### Searching crystals of space group F-43m for a target density

The task is to find, among 15 crystals of space group F-43m, one with a density of 3.2 g/cm³, to within 0.3 g/cm³. Each candidate is calculated separately with PBE in VASP. The mean atomic mass of each candidate is already known and is listed in the table below.

| candidate | mean atomic mass (u) |
|---|---|
| Ga2P | 56.8 |
| SiSn4 | 100.6 |
| W2MoC4 | 73.1 |
| SiS5 | 31.4 |
| InRu2 | 105.7 |
| Hg2S | 144.4 |
| MnSnS4 | 50.3 |
| W2B5 | 60.2 |
| SbSe2 | 93.2 |
| SnH7 | 15.7 |
| Rb4ErP | 90.0 |
| ZrHfGe4 | 93.4 |
| Pb2Se | 164.5 |
| Mg6ZrN | 31.4 |
| AlBiO4 | 50.0 |

Earlier data on crystals of space group F-43m show a tendency that helps here. Those with a higher mean atomic mass mostly also have a higher density, and the next candidate is chosen accordingly.

1. The first candidate is Hg2S, with a density of 5.9 g/cm³.
2. That is too high, so the next candidate has a lower mean atomic mass: SiSn4, with 100.6 u. It gives 5.1 g/cm³.
3. Since the result lies above the target, we turn to a crystal with a lower mean atomic mass. This is W2MoC4, at 73.1 u, and it gives 10.6 g/cm³.
4. With W2MoC4 the value moved away from the target. The mean atomic mass is a useful guide but not a complete one, so we continue. Since the result lies above the target, we turn to a crystal with a lower mean atomic mass. This is SnH7, at 15.7 u, and it gives 3.2 g/cm³.

This crystal is the one that was looked for, so the search ends here.